Finding the biaxial strain in the (100) plane that gives SnO2 (rutile) a target strain normal to the plane

The question is at which biaxial strain in the (100) plane the strain normal to the plane of SnO2 (rutile) reaches 3.9 %, within 0.4 %. I approached it with r2SCAN calculations in the unnamed plane-wave code. No settings other than -3, -1.5, +1.5 and +3 % can be used for the runs.

At -1.5 %, the calculation gives 1.9 %.

Because a crystal that is stretched in a plane usually gets thinner across it, and the current value is too low, the appropriate next step is -3 %. The run there gives 3.8 %.

That is close enough to the target of 3.9 %, and the search concludes after two runs.